Screening of crystals of space group C2 for a given density

The search covers 9 crystals of space group C2. Density is calculated successively with MACE-MPA-0 in MACE until a value within 0.2 g/cm³ of 4.6 g/cm³ is found.

Mean atomic mass of the candidates, known in advance:

| candidate | mean atomic mass (u) |
|---|---|
| GePb2O6 | 65 |
| Mg3BeGe4P8 | 39 |
| YInSi2O7 | 34 |
| AgAuSb3 | 134 |
| Zn6Te5S | 89 |
| YSc3Al2N6 | 30 |
| ZnCu2SiSe2S2 | 55 |
| Si4Ge3CO16 | 25 |
| TiGeO4 | 31 |

For crystals of space group C2, earlier results indicate that the density is mostly higher where the mean atomic mass is higher. Candidates are selected accordingly. Si4Ge3CO16 is calculated first. Result: 2.9 g/cm³. Since the value is below the target, ZnCu2SiSe2S2 is chosen for its higher mean atomic mass (55 u). Result: 4.6 g/cm³. This crystal is the one that was looked for.